### ZrCdB2O6 (R-3): finding the biaxial strain in the (0001) plane that gives a wanted mean nearest-neighbour distance

The aim here is to find the biaxial strain in the (0001) plane at which ZrCdB2O6 (R-3) has a mean nearest-neighbour distance of 1.5607 Å, to within 0.0007 Å. The runs were done with PBE in GPAW 26.7.0. Bear in mind that we can only look at -1, 0, +1 and +2 %, since those are the settings for which runs can be done here.

The first run, at 0 %, gives 1.5562 Å. The value so far is too low. Since stretching a crystal usually moves its atoms apart, the next setting to try is +2 %, which gives 1.5655 Å.

A straight line through the last two runs reaches the target at about +1.0 %. The nearest available setting is +1 %, which gives 1.5607 Å. That meets the target within the tolerance, which ends the search after three runs.